At which biaxial strain in the (001) plane does the band gap of MgSiO3 (Pbcn) come to 4.652 eV, within 0.020 eV? We answer this with calculations using LDA in VASP 6.6.1. We restrict the calculations to the settings -2.4, -1.2, 0, +1.2 and +2.4 %, since the setup admits no others.

We start at 0 % and obtain 4.770 eV. Too high. A single run gives no direction, so we add a run at -2.4 %, which yields 4.966 eV. The last two runs define a line that meets the target at roughly +1.4 %. We take the nearest setting, +1.2 %, and get 4.658 eV. This is close enough to the target of 4.652 eV, and the protocol ends after three runs.